**Selecting from crystals that contain magnesium by minimum direct gap**

Exercise: search 12 crystals that contain magnesium for a minimum direct gap of 2.325 eV. The tolerance is 0.100 eV. We calculate one candidate at a time with PBEsol in SIESTA 5.4.2. The geometries used here come from an earlier relaxation with r2SCAN.

Each candidate's mean atomic mass is given below. These values are known before the search begins.

```
candidate	structure	mean atomic mass (u)
Mg4Hg2SeS5	P3m1	61.5
Mg5ZnO6	C2/m	23.6
Ba2MgMoO6	Fm-3m	49.1
MgH2	rutile	8.8
MgGa2O4	Imma	32.5
Mg4SiGeO8	P3m1	23.3
MgSc2O4	I4/mmm	25.5
Mg2SiO4	Pnma	20.1
Y2MgO4	I4/mmm	38.0
Y4MgZnS8	F-43m	50.1
MgTaNbO6	P-42_1m	43.8
Mg2ScNbO6	P4/mmm	28.2
```

Among crystals that contain magnesium, a higher mean atomic mass mostly goes with a smaller minimum direct gap. This is known from earlier results. It helps us choose the next candidate.

A first calculation for Mg4SiGeO8 yields a minimum direct gap of 3.968 eV.

Too high. Next comes MgTaNbO6, with a higher mean atomic mass of 43.8 u. It yields 2.359 eV.

The value matches the target within the tolerance. This crystal is the one sought, found after two runs.